For CaLu2ZrCu4 (R-3m), the strain along [0001] under uniaxial stress is varied until the volume per atom reaches 19.59 Å³ within 0.02 Å³. All runs use MACE-MPA-0 in MACE. Runs are available only at the following settings: -1.5, -0.75, 0, +0.75 and +1.5 %.

Starting at +1.5 %, the run returns 19.92 Å³. The result is too high, and because stretching a crystal usually gives it more volume, the search moves to 0 %. This run gives 19.76 Å³. A straight line through the last two runs reaches the target at about -1.59 %. The nearest available setting is -1.5 %, which gives 19.60 Å³. This value is close enough to the target, and the search stops here.